Among 12 crystals of space group P3m1 that contain hydrogen, which one has a formation energy of 0.2261 eV/atom to within 0.0300 eV/atom? We calculate the formation energy with PBE in GPAW, taking one candidate at a time. We begin from the volume per atom of the candidates, taken from earlier calculations and given in the table that follows.

```
candidate,volume per atom (Å³)
CaGaGeH,18.060
SrGaGeH,19.780
GaSnPbH,21.764
BaTlSiH,24.496
BaAlSiH,21.307
AlGaInH9,11.758
GaCdGeH,18.695
SrGaSnH,22.616
BaGaGeH,21.875
SrGaSiH,19.176
BaAlGeH,21.813
BaSiBH,16.196
```

To guide the choice, we rely on earlier results for crystals of space group P3m1 that contain hydrogen: in these, a larger volume per atom is mostly found together with a lower formation energy.

Our first calculation is for BaAlSiH, and the result is −0.4440 eV/atom.

We are below the target, so a crystal with a smaller volume per atom comes next. For AlGaInH9, with 11.758 Å³, the value is 0.2290 eV/atom.

This value lies within the tolerance of the target, so this crystal is the one we were looking for.